## Biaxial strain in the (100) plane as a route to a target minimum direct gap in RbK5S6 (Amm2)

Task: find the biaxial strain in the (100) plane that gives RbK5S6 (Amm2) a minimum direct gap of 1.73 eV, within 0.01 eV. The answer comes from PBE+D3 calculations done in SIESTA. A run can be set up at -4.5, -3, -1.5 and 0 %, but not at any other setting.

The first setting is 0 %, and it gives 1.75 eV.
The result of the first run, taken at an end of the available settings, is too high. This leaves the settings on one side only. With −1.5 %, the calculation gives 1.69 eV.
The search ends without a match. Between −1.5 % and 0 %, two adjacent settings, the result passes 1.73 eV, yet neither lands within the tolerance. 0 % comes closest, giving 1.75 eV. Interpolating linearly between them gives a setting of about −0.5 %.